Finding a match for a given estimated Vickers hardness in crystals of space group Pm

Which of these 17 crystals of space group Pm has an estimated Vickers hardness of 11.2 GPa, within 0.3 GPa? We calculate the estimated Vickers hardness one candidate at a time, using GFN1-xTB in tblite. Earlier calculations give the bulk modulus of each candidate:

```
candidate	bulk modulus (GPa)
In4AsP3	64
Al7GaP8	66
Al4AsP2N	71
Si7SnC8	198
AlGa2In3P6	72
Si5Sn3	74
Si6SnC	97
AlGa5As5P	57
Al4As3P	68
Ga8Sb2As3P3	61
AlGaIn6P8	69
Si7Sn	81
Si5SnN8	147
Al6As5P	68
Al3GaP4	63
AlGa2As3	58
Al2AsP	69
```

Earlier results on crystals of space group Pm are used here. In that group, the estimated Vickers hardness is mostly higher where the bulk modulus is higher.

Start: Al4AsP2N, with an estimated Vickers hardness of 4.7 GPa.

Too low. Next is a crystal with a higher bulk modulus: Si5SnN8, at 147 GPa. It gives 11.1 GPa.

This is the crystal in question, and the search is done.